Which of 9 crystals that contain hafnium has a maximum zone-centre phonon frequency without LO shift of 776.29 cm⁻¹, within 10.00 cm⁻¹? To answer this, the maximum zone-centre phonon frequency without LO shift is computed for each candidate in turn, with MACE-MPA-0 in MACE 0.3.16.

The mean atomic mass of each candidate is already known and is listed below.

\begin{tabular}{lrr}
\hline
candidate & structure & mean atomic mass (u) \\
\hline
Hf4CrN5 & I4/m & 83.60 \\
Zr2HfNbN4 & R3m & 63.73 \\
HfCoSi & half-Heusler & 88.50 \\
Hf2Ta3NbC6 & Pm & 88.73 \\
HfIn3N4 & Pm-3m & 72.37 \\
HfNbSi2O8 & P-4m2 & 37.96 \\
HfSi3Ge2C2 & P3m1 & 54.00 \\
HfSnPb2O6 & R3m & 80.76 \\
ZrHfSn2O6 & R3m & 60.31 \\
\hline
\end{tabular}

Previous results for crystals that contain hafnium show mean atomic mass and maximum zone-centre phonon frequency without LO shift varying in opposite directions in most cases, those with a higher mean atomic mass having a lower maximum zone-centre phonon frequency without LO shift. This was used to direct the search.

1. The first calculation, for HfCoSi, yields a maximum zone-centre phonon frequency without LO shift of 286.11 cm⁻¹.
2. The value falls short of the target. The next candidate therefore has a lower mean atomic mass: HfSi3Ge2C2, at 54.00 u, which gives 771.53 cm⁻¹.

As the result lies within the tolerance, the search ended with this crystal.